## Target formation energy among crystals that contain tin

Task: find which of 10 crystals that contain tin has a formation energy of -1.5570 eV/atom within 0.0800 eV/atom, calculating the formation energy with PBEsol in VASP 6.6.1 for one candidate at a time.

Known mean nearest-neighbour distances of the candidates, from earlier calculations:

| candidate | structure | mean nearest-neighbour distance (Å) |
|---|---|---|
| Zn4Si3SnP8 | C2 | 2.29 |
| AlCu6Sn | Pmm2 | 2.56 |
| Si12Ge3Sn | R3m | 2.38 |
| CuSnO3 | Pca2_1 | 2.01 |
| CsLaSn2O6 | P4/mmm | 2.21 |
| HfSnS4 | Cmmm | 2.50 |
| SnCO4 | P2_1 | 1.59 |
| LiInSn2O6 | Pmm2 | 2.01 |
| Ca4SnPbO8 | P2/m | 2.19 |
| Ti2Ni2SiSn | Pmn2_1 | 2.41 |

In earlier results for crystals that contain tin, mean nearest-neighbour distances and formation energies mostly rise together, a larger mean nearest-neighbour distance going with a higher formation energy. This guides the choice.

1. The first run, for HfSnS4, gives -0.8791 eV/atom.
2. Too high. Next is Zn4Si3SnP8, whose mean nearest-neighbour distance is smaller (2.29 Å). Result: -0.2674 eV/atom.
3. Against the rule of thumb, Zn4Si3SnP8 lands further from the target. Mean nearest-neighbour distance alone does not decide, and the search goes on. To come down, the search turns to a smaller mean nearest-neighbour distance: LiInSn2O6 (mean nearest-neighbour distance 2.01 Å) yields -1.5833 eV/atom.

The result meets -1.5570 eV/atom within the tolerance, and this crystal is the one looked for.